## Selecting from crystals that contain caesium by their volumes per atom

The search concerns 13 crystals that contain caesium, and the goal is a volume per atom of 17.53 Å³, within 0.70 Å³. With MS2 in VASP, the candidates are calculated one at a time.

For every candidate the mean atomic mass is known in advance. The values are given below.

| candidate | structure | mean atomic mass (u) |
|---|---|---|
| CsLaS2 | R-3m | 84.0 |
| Cs2Y2S3O | Pm | 69.5 |
| Cs2PtGe2 | P-3m1 | 121.2 |
| CsI | CsCl type | 129.9 |
| CsCdI3 | cubic perovskite | 125.2 |
| CsYS2 | R-3m | 71.5 |
| Cs2SnSe3 | C2/m | 103.6 |
| CsCl | CsCl type | 84.2 |
| CsKAu2 | P4/mmm | 141.5 |
| CsCdCl3 | cubic perovskite | 70.3 |
| CsRbNa2Be2F8 | P3 | 31.0 |
| Cs2PtSi2 | P-3m1 | 103.4 |
| CsSnCl3 | cubic perovskite | 71.6 |

Earlier results for crystals that contain caesium show that those with a higher mean atomic mass mostly have a larger volume per atom. This trend guides the choice of candidates.

Calculated first, CsLaS2 has a volume per atom of 32.56 Å³. With the last value too high, CsRbNa2Be2F8 is taken next, as its mean atomic mass (31.0 u) is lower. The calculation yields 17.12 Å³. Since this falls within the tolerance, the search is complete and this crystal is the answer.